Crystals that contain bismuth screened by formation energy

This search goes through 11 crystals that contain bismuth to find a formation energy of -0.58 eV/atom, within 0.03 eV/atom. One candidate is calculated at a time, using MS2 in VASP 6.6.1. The candidates and their known mean atomic masses are as follows.

\begin{tabular}{lrr}
\hline
candidate & structure & mean atomic mass (u) \\
\hline
Bi4Se4I3Br & Pm & 134.4 \\
Li2PbBiN & P4mm & 88.8 \\
AlGaBiAs & I2\_12\_12\_1 & 95.2 \\
BiSb & P2/m & 165.4 \\
BiSb & zinc blende & 165.4 \\
BiSb & wurtzite & 165.4 \\
NbPb2BiO6 & Pmm2 & 81.2 \\
BiSb & rock salt & 165.4 \\
BiSeBr & Pnma & 122.6 \\
Li2PbBiSb & P4mm & 110.4 \\
BiSeI & Pnma & 138.3 \\
\hline
\end{tabular}

Previous results for crystals that contain bismuth suggest a link: a higher mean atomic mass mostly comes with a higher formation energy. The choice of candidates follows this.

The search starts with BiSb (P2/m), which gives 0.01 eV/atom. The value lies above the target, so the next candidate needs a lower mean atomic mass. Bi4Se4I3Br, with 134.4 u, gives -0.50 eV/atom. A straight line through the last two results reaches the target at a mean atomic mass near 129.5 u. Next is BiSeBr, closest at 122.6 u, which gives -0.59 eV/atom. This crystal meets the target, which ends the search after three runs.